Which of 13 crystals that contain oxygen has a volume per atom of 13.25 Å³, within 0.10 Å³? The volume per atom is calculated with PBE+U in VASP 6.6.1, one candidate at a time.

The following table lists the known mean atomic mass of each candidate:

```
candidate   structure  mean atomic mass (u)
V3CrO6             C2                 30.08
CoAgP2O7         P2_1                 30.98
Zn3Ni9O16          C2                 35.01
NaCoAg2O3    P4_2/mnm                 49.38
GdAsO3         P2_1/c                 56.03
Ca2CoGe2O7    P-42_1m                 33.03
V3CdPbO9           Cc                 44.03
MgCr2O4      I4_1/amd                 27.47
Na2Co2B2O7      P-31c                 22.88
Ba2NiSbO6       Fm-3m                 55.11
Mn2Ag2OF6       Fd-3m                 41.42
Nb2MnCu2O8       C2/c                 38.14
Fe7BiO12           Cm                 39.59
```

Earlier results for crystals that contain oxygen show a pattern. Those with a higher mean atomic mass mostly have a larger volume per atom. That helps steer the search. We start with NaCoAg2O3. The calculation gives 14.35 Å³. The result is too high. The next pick is Mn2Ag2OF6, with a lower mean atomic mass of 41.42 u. It returns 13.88 Å³. The last two results define a straight line. It reaches the target at a mean atomic mass of roughly 30.75 u. CoAgP2O7, at 30.98 u, is the nearest candidate left, and it gives 13.23 Å³. It lies within the tolerance, so this is the crystal that was sought. The search took three runs.